We search 10 crystals that contain tellurium for one with an elastic constant C11 of 90.9 GPa to within 3.0 GPa. Candidates are calculated one after another using MACE-MPA-0 in MACE.

For each candidate, the mean nearest-neighbour distance from earlier calculations is given in the table below.

| candidate | mean nearest-neighbour distance (Å) |
|---|---|
| ZnBeTe2 (P3m1) | 2.5246 |
| Cd4Te2SeS (P3m1) | 2.7219 |
| Hg4Te2SeS (P3m1) | 2.7403 |
| Mg4TeO7 (F-43m) | 1.9385 |
| Zn4Te2SeS (P3m1) | 2.5132 |
| SrEuTeSe (R3m) | 3.1678 |
| Mg3Te2S (P-3m1) | 2.8407 |
| ZnCoTe2 (P3m1) | 2.5526 |
| MoTeO6 (P4mm) | 1.8764 |
| Fe5CoTe6 (P-3m1) | 2.5933 |

The choice of the next candidate follows a tendency seen in earlier results for crystals that contain tellurium, where a larger mean nearest-neighbour distance mostly goes with a lower elastic constant C11. A first calculation for SrEuTeSe yields 69.9 GPa. With the result below the target, we continue with Mg3Te2S, whose mean nearest-neighbour distance is smaller at 2.8407 Å. It gives 83.7 GPa. From the last two results, a linear estimate suggests a mean nearest-neighbour distance of about 2.6700 Å. We therefore calculate Cd4Te2SeS, whose mean nearest-neighbour distance of 2.7219 Å is the closest left, and obtain 55.6 GPa. The calculation for Cd4Te2SeS does not follow the rule of thumb, since the result moves away from the target. Other factors besides the mean nearest-neighbour distance matter, so we continue. With the result below the target, we continue with ZnBeTe2, whose mean nearest-neighbour distance is smaller at 2.5246 Å. It gives 92.1 GPa. This crystal matches the target of 90.9 GPa within the tolerance and is the one that was looked for.